Dependence of the mean nearest-neighbour distance of W2MoO9 (Cmmm) on biaxial strain in the (010) plane

For W2MoO9 (Cmmm), the biaxial strain in the (010) plane was sought at which the mean nearest-neighbour distance equals 1.910 Å to within 0.002 Å, using VASP with PBE. Only the settings -1, 0, +1 and +2 % can be used for the runs.

The search was started at 0 %, where a value of 1.915 Å was obtained.

As the result is too high and stretching a crystal usually moves its atoms apart, the search was moved accordingly. With -1 %, 1.903 Å was obtained.

It was found that 1.910 Å falls between the results for -1 % and 0 %, which are neighbouring settings, while neither result is within the tolerance. The search was therefore ended without a match. 0 % is the closest, at 1.915 Å. A linear estimate places the target at about -0.4 %.